**Identifying a crystal of specified refractive index among crystals of space group Imm2**

Among 10 crystals of space group Imm2, one with a refractive index within 0.040 of 3.156 is sought. Calculations are performed with PBEsol in VASP for a single candidate at a time.

The band gap of each candidate is known from earlier calculations and is listed below.

| candidate | band gap (eV) |
|---|---|
| YScGaN3 | 0.86 |
| MgZn2Se3 | 1.61 |
| Zn2BeSe2S | 2.00 |
| MgZn2Te3 | 1.51 |
| Al2InP3 | 1.42 |
| NaLi5S3 | 3.31 |
| MgZn2S3 | 2.43 |
| MgZn2O3 | 1.40 |
| ScAl2InO6 | 2.40 |
| AlGaInP3 | 1.42 |

Since earlier results for crystals of space group Imm2 show a lower refractive index mostly where the band gap is larger, the candidates are chosen with this in view.

1. The first calculation, for MgZn2O3, gives 2.040.
2. As the result falls short of the target, the next candidate should have a smaller band gap. YScGaN3, at 0.86 eV, is chosen and yields 3.158.

Accordingly, this is the crystal sought, and the search is concluded.